The search concerned AlSb (zinc blende): at which strain along [110] under uniaxial stress would its uniaxial stress be 1.3 GPa, within 0.1 GPa? It was carried out with PBE in CP2K 2026.2. Calculations could be performed at -1.6, -0.8, +0.8 and +1.6 %, and at these settings alone.

Starting at +0.8 %, the calculation gave 0.6 GPa.

So far the result had been too low. It is known that more stretching needs more tensile stress. The search therefore moved to +1.6 %, and this gave 1.2 GPa.

This lay within the tolerance of the target, and the search ended there after two runs.